Which of 10 films that contain oxygen has an electron affinity of 4.3 eV (tolerance 0.1 eV)? Candidates are evaluated sequentially with HSE06@PBE in GPAW. Structural relaxation was performed with PBEsol before the property calculations.

Earlier calculations give the band gap of each candidate:

```
candidate         crystal structure                    film  band gap (eV)
NbGaO4(001)                    C2/m                  12.6 Å           5.35
Hf3Se2O4(101)                     –  9 Å, Se at the surface           2.44
SrSb2O6(10-11)                P-31m                  14.0 Å           3.95
GaBSO2(010)                    Ima2                  13.5 Å           2.25
CaLi2GeO4(100)                I-42m                   7.7 Å           5.17
GeSnO4(010)                    Cmmm                   6.6 Å           2.85
Al2GaInO6(10-10)              P-3m1                   8.2 Å           3.32
MgZnO2(110)                  P4/mmm                  10.6 Å           3.01
AlGaO3(11-20)                   R-3                   4.9 Å           3.81
HfO2(001)                    P2_1/c                   7.8 Å           6.10
```

Among films that contain oxygen, previous calculations indicate that those with a larger band gap mostly have a smaller electron affinity, which is used to select the next candidate.

The search starts with CaLi2GeO4(100): 3.2 eV. The value falls short of the target. SrSb2O6(10-11), whose band gap is smaller at 3.95 eV, is calculated next. It gives 4.2 eV. The crystal therefore matches the target of 4.3 eV within tolerance, after two runs.